## Crystals that contain titanium screened by density of states near the Fermi level

Of 12 crystals that contain titanium, one with a density of states near the Fermi level of 0.49 states/eV per atom, within 0.02 states/eV per atom, is sought. Each candidate is calculated in turn with r2SCAN in VASP 6.6.1. Values of mean nearest-neighbour distance from earlier calculations are as follows.

```
candidate   structure  mean nearest-neighbour distance (Å)
ZrTiGe            R3m                                 2.56
TiGe        rock salt                                 2.59
TiMoN2       P6_3/mmc                                 2.16
TiAlCoCu         P4mm                                 2.50
Ti2CN          P4/mmm                                 2.14
Ti3WSi2Ge2         Pm                                 2.64
Ti3Ga          P4/mmm                                 2.77
TiCu6Mo          Pmm2                                 2.52
HfTiW2Si4        Pmm2                                 2.58
Na2TiMoO6      P4/mmm                                 2.03
HfTiC2           C2/m                                 2.22
TiTaNb2Cu4       P4mm                                 2.62
```

Among crystals that contain titanium, a larger mean nearest-neighbour distance has mostly gone with a higher density of states near the Fermi level in earlier results. The choice of candidate follows this trend.

Starting with TiCu6Mo, the density of states near the Fermi level comes out as 0.38 states/eV per atom. Below the target, so the choice moves to a larger mean nearest-neighbour distance. TiTaNb2Cu4 (2.62 Å) gives 0.72 states/eV per atom. A straight line through the last two results puts the target at a mean nearest-neighbour distance of about 2.55 Å. Nearest among those left: ZrTiGe (2.56 Å), which gives 0.49 states/eV per atom. The result matches the target 0.49 states/eV per atom, so this is the crystal looked for. The search stops after three runs.